**Locating the biaxial strain in the (11-20) plane at which Al2GaInN4 (P3m1) attains a required band gap**

To identify the biaxial strain in the (11-20) plane giving a band gap of 0.969 eV (tolerance 0.010 eV) for Al2GaInN4 (P3m1), we performed PBE calculations in SIESTA 5.4.2 at several settings. Prior to these calculations, the geometries were optimised with PBEsol. Runs are available at -1, 0, +1 and +2 % and at no other settings.

We began at 0 %, which yields 1.097 eV. The value exceeds the target. To establish the direction of change, we ran a second calculation at +1 %, which yields 0.968 eV. This lies within the tolerance, and the search ends here. Exactly 0.969 eV would be expected near +0.99 %, as estimated by interpolation between the runs.